### Search over biaxial strain in the (0001) plane for a chosen maximum zone-centre phonon frequency without LO shift of In2S3 (R-3c)

This search looks for the biaxial strain in the (0001) plane at which the maximum zone-centre phonon frequency without LO shift of In2S3 (R-3c) equals 303 cm⁻¹ within 1 cm⁻¹. Each run is a PBE calculation in VASP. In this workflow I am limited to the settings 0, +0.8, +1.6 and +2.4 %.

I start at 0 %, which gives 317 cm⁻¹. Because the first run, at the end of the range, gave a value that was too high, I could only move in one direction. I chose +1.6 % and obtained 308 cm⁻¹. The straight line through the last two results crosses the target at about +2.49 %. At the nearest setting, +2.4 %, I get 303 cm⁻¹. The search is complete after three runs, as the result falls within the tolerance.

Below is the full list of runs described above, from first to last.

```
strain (%)  max. phonon at Γ, no LO shift (cm⁻¹)
0                                            317
1.6                                          308
2.4                                          303
```